**The volume per atom of GaN (zinc blende) as a function of the strain along [001] under uniaxial stress**

The aim here is to find the strain along [001] under uniaxial stress at which GaN (zinc blende) has a volume per atom of 11.306 Å³, to within 0.004 Å³, using LDA in CP2K 2026.2. The calculations are limited to a fixed set of settings, namely 0, +0.8, +1.6 and +2.4 %.

We start at 0 %, which gives 11.225 Å³. It is well established that stretching a crystal usually gives it more volume. With the current value too low, the sensible next choice is +0.8 %, and it yields 11.251 Å³.

A straight line through the last two runs reaches the target at about +2.49 %. The nearest available setting is +2.4 %, which gives 11.306 Å³. This meets the tolerance, and the search ends here, having taken three runs in total.

All runs mentioned above appear in the table below, arranged in the order in which they were performed.

| strain (%) | volume per atom (Å³) |
|---|---|
| 0 | 11.225 |
| 0.8 | 11.251 |
| 2.4 | 11.306 |